Target: a net spin moment per atom of 0.51 μB, within 0.01 μB, among 13 crystals of space group P4/mmm that contain oxygen. Candidates are computed one by one using revTPSS in VASP 6.6.1. The geometries come from an earlier PBEsol relaxation.

The density of states near the Fermi level of each candidate is known from earlier calculations and listed below.

| candidate | DOS within 0.2 eV of the Fermi level (states/eV per atom) |
|---|---|
| Mg2CdFeO4 | 0.26 |
| SrFeCO2 | 0.32 |
| VPb2BiO6 | 0.07 |
| Ba2TaFeO6 | 0.22 |
| CdCoO3 | 0.48 |
| Y2NiSnO6 | 0.12 |
| BaHfFe2O6 | 0.47 |
| TiNbSn2O6 | 0.26 |
| La2NiSnO6 | 0.10 |
| BaZrFe2O6 | 0.49 |
| Ba2NbFeO6 | 0.23 |
| ZnCoPb2O4 | 0.42 |
| NbFePb2O6 | 0.30 |

Earlier results show that, for crystals of space group P4/mmm that contain oxygen, the net spin moment per atom is mostly larger when the density of states near the Fermi level is higher. This guides which candidate comes next. For Ba2NbFeO6, the first candidate, the result is 0.43 μB. Below the target, hence NbFePb2O6 next, whose density of states near the Fermi level of 0.30 states/eV per atom is higher. Result: 0.39 μB. With NbFePb2O6, the value went the wrong way, which shows that the density of states near the Fermi level is not the only factor. We go on. Since the value is too low, we pick ZnCoPb2O4 with its higher density of states near the Fermi level (0.42 states/eV per atom) and obtain 0.22 μB. The result for ZnCoPb2O4 moved away from the target, against the rule of thumb, so the density of states near the Fermi level is not all that counts. The search continues. Since the value is too low, we pick BaZrFe2O6 with its higher density of states near the Fermi level (0.49 states/eV per atom) and obtain 0.51 μB. That is within tolerance. This crystal is the one looked for, and the search ends.